Searching crystals of space group Cm for a target effective hole mass

Using GPAW with PBEsol, we go through 11 crystals of space group Cm, one at a time, to find an effective hole mass of 0.12 mₑ within 0.01 mₑ.

For each candidate, the band gap is known from earlier calculations and appears below.

| candidate | band gap (eV) |
|---|---|
| Al4In4SbAs3P4 | 0.53 |
| Al2InSb3 | 0.65 |
| Na3Y3Se5S | 1.77 |
| AlIn4As2P3 | 0.57 |
| Al5InP6 | 1.45 |
| ZnCd4Se5 | 0.56 |
| Al4GaAs5 | 1.34 |
| Mg3Cd3Te5Se | 1.38 |
| AlGa5As6 | 0.56 |
| Al6Ga4InBSb12 | 0.67 |
| MgZnCd2S4 | 1.60 |

For crystals of space group Cm, earlier results suggest a simple guide: a larger band gap usually comes with a larger effective hole mass.

1. Our first calculation is for Al5InP6, and it gives an effective hole mass of 0.32 mₑ.
2. That is too high, so the next candidate should have a smaller band gap: Al2InSb3, with 0.65 eV. It gives 0.14 mₑ.
3. With the result above the target, the next choice is AlIn4As2P3, which has a smaller band gap of 0.57 eV. Its result is 0.12 mₑ.

That matches the target of 0.12 mₑ, so this is the crystal we were looking for, found after three runs.